Among 9 crystals of three elements, the one with a minimum direct gap of 4.0 eV, within 0.2 eV, is sought. Candidates are calculated one after another with PBE0@PBE, using GPAW 26.7.0. The structures used here had been relaxed previously with a separate method, PBEsol.

The following table gives the known mean atomic mass of every candidate.

```
candidate,mean atomic mass (u)
HfSn3S8 (R-3m),66
BaSiO3 (Amm2),43
MgAl2O4 (spinel),20
Na2CaSe2 (Ibam),49
Ag4SO (P-43m),80
Ba2PbO4 (Pbam),78
AlIn3As4 (Pmm2),84
LiInS2 (Pna2_1),46
Ag2AuCl3 (Cmcm),87
```

In selecting candidates, use was made of the observation that crystals of three elements with a higher mean atomic mass mostly have a smaller minimum direct gap, according to earlier results.

1. Ba2PbO4 is calculated first and gives 3.6 eV.
2. To raise the result, a candidate with a lower mean atomic mass is selected: HfSn3S8 (66 u), giving 2.3 eV.
3. The calculation for HfSn3S8 moved the result away from the target, in contradiction to the rule of thumb. The mean atomic mass alone does not decide the outcome, and further candidates are calculated. To raise the result, a candidate with a lower mean atomic mass is selected: LiInS2 (46 u), giving 4.0 eV.

As the result lies within the tolerance, the search ended with this crystal.